Choosing the biaxial strain in the (001) plane at which BaSrTiPbO6 (Pmm2) attains a required mean nearest-neighbour distance

We want the biaxial strain in the (001) plane at which BaSrTiPbO6 (Pmm2) has a mean nearest-neighbour distance of 2.1291 Å, within 0.0007 Å. To find it, runs are made with PBE in the unnamed plane-wave code. A run may be requested at 0, +0.8, +1.6 and +2.4 %, but not at any other setting.

Starting at +0.8 %, we obtain 2.1206 Å.

The value so far is too low. Since stretching a crystal usually moves its atoms apart, the next setting to try is +1.6 %, which gives 2.1252 Å.

A straight line through the last two runs reaches the target at about +2.28 %. The nearest available setting is +2.4 %, which gives 2.1295 Å.

That is close enough to the target to count, and the search ends here.